The band gap of 9 crystals of space group P31m is calculated one candidate after another with LDA in VASP, until one is within 0.100 eV of 2.043 eV. Before the calculations, the structures were relaxed using PBEsol.

Known values of mean atomic mass for each candidate are given in the table.

```
candidate,mean atomic mass (u)
Cd6Se5S,92
Sc2Al3InN6,31
VRuSi,60
ZnBe3Cd2Te3Se3,78
Hg6Te3SeS2,144
Al5GaN6,24
AlIn2B3N6,31
AlGa3In2N6,46
Cd6SeS5,76
```

Earlier results for crystals of space group P31m show that those with a higher mean atomic mass mostly have a smaller band gap. This was used to guide the choice.

The first calculation is for Al5GaN6 and gives 3.796 eV. The value exceeds the target. Next is ZnBe3Cd2Te3Se3, whose mean atomic mass is higher, at 78 u. The result is 1.203 eV. A straight line through the last two results puts the target at a mean atomic mass of about 61 u. Of the candidates left, VRuSi comes nearest, with 60 u, and it gives 0.000 eV. The rule of thumb fails for VRuSi, whose result is further from the target. So the mean atomic mass is not the only relevant quantity. Because the result is too low, AlIn2B3N6 is calculated next, as its mean atomic mass of 31 u is lower. It gives 2.021 eV. With this result the search is complete: this crystal is the one required.